Objective: identify which of 12 crystals of space group Pm has a density of 4.594 g/cm³, within 0.200 g/cm³. The density is calculated for one candidate at a time with PBE in CP2K.

Each candidate is listed with its mean atomic mass, which does not need to be calculated.

```
candidate,mean atomic mass (u)
In3B5As8,62.37
In3Ag2AuSn2,124.32
Pd3PtGe4,100.61
Ti2PtWSi4,73.37
NbMoCN,53.72
GeSnSe2,87.32
Si5Ge5Pb2,76.50
AlGaIn2N4,47.80
ZrTi3Si4,43.40
CoNiRu6Si4,69.70
SiGe2Sn,73.01
HfCoIr2Si4,91.78
```

In earlier results for crystals of space group Pm, crystals with a higher mean atomic mass mostly also had a higher density, and this is used to direct the search.

The first candidate is Ti2PtWSi4. Its density is 8.106 g/cm³. The value is too high. ZrTi3Si4, with its lower mean atomic mass of 43.40 u, is calculated next and yields 4.591 g/cm³. The search is complete: the crystal sought has been identified after two runs.